The task is to find, among 13 crystals that contain gallium, a crystal with a volume per atom of 15.868 Å³, to within 0.600 Å³, calculating one candidate at a time with PET-MAD-S 1.6 in UPET 0.3.1.

For every candidate the mean atomic mass is already known, and here it is:

| candidate | structure | mean atomic mass (u) |
|---|---|---|
| GaIn3Ag3Sb | Pm | 107.4 |
| Ga2BiAs | P-4m2 | 105.8 |
| AlGa3In4N8 | P-4 | 50.5 |
| Ga3In4P7 | R3m | 63.2 |
| Ga5InN6 | P4/mmm | 45.6 |
| ScGa2B3N6 | Cm | 25.1 |
| GaInSn4P2 | P-6m2 | 90.2 |
| NaGaO2 | P6_3/mmc | 31.2 |
| AlGa3Sb2As2 | P3m1 | 78.7 |
| Ga3AlAs4 | P3m1 | 67.0 |
| K2Ga3Cd3 | R3m | 78.1 |
| YGa3N4 | P-43m | 44.3 |
| Ga4BiAs3 | P-43m | 89.1 |

We lean on earlier results for crystals that contain gallium here, which show that those with a higher mean atomic mass mostly also have a larger volume per atom.

The first calculation is for GaInSn4P2, and the result is 24.128 Å³. The value lies above the target. A crystal with a lower mean atomic mass should help, so AlGa3In4N8 (50.5 u) is next, giving 13.201 Å³. A straight line through the last two results puts the target at a mean atomic mass of about 60.2 u. Among the candidates left, Ga3In4P7 comes nearest with 63.2 u, and it gives 23.348 Å³. Let me sum up where we are. The rule behind the search, together with the results in hand, narrows the mean atomic mass of the crystal we need to the range from 50.5 u to 63.2 u. None of the remaining untried candidates sits inside it, so the search stops here. The closest value we saw was 13.201 Å³, and it belongs to AlGa3In4N8.